The aim is to find, by calculation with PET-MAD-S 1.6+D3(BJ) in UPET, the biaxial strain in the (001) plane for which the mean nearest-neighbour distance of TiSiO4 (Cmmm) equals 1.820 Å within 0.001 Å. Calculations are available at -1.5, -0.75, 0, +0.75 and +1.5 % and at no other settings.

A first calculation is made at 0 % and returns 1.812 Å. The value so far is too low. Since stretching a crystal usually moves its atoms apart, the next setting is +0.75 %, which gives 1.820 Å. This lies within the tolerance of the target, and the search ends after two runs.